Solution: tuning the density of WMoSe2S2 (P-6m2) through the biaxial strain in the (0001) plane

I want the biaxial strain in the (0001) plane at which WMoSe2S2 (P-6m2) has a density of 7.581 g/cm³, to within 0.010 g/cm³. To find it, I run PBE+D3(BJ) calculations in VASP. For the calculations, I am limited to -0.75, 0, +0.75 and +1.5 %.

My first calculation is at +0.75 %, and the result is 7.404 g/cm³. With the value too low, I use the fact that stretching a crystal usually lowers its density and pick -0.75 % next. This gives 7.588 g/cm³. This is within the tolerance, so the search ends here after two runs. Interpolating between the runs, I would expect exactly 7.581 g/cm³ at about -0.693 %.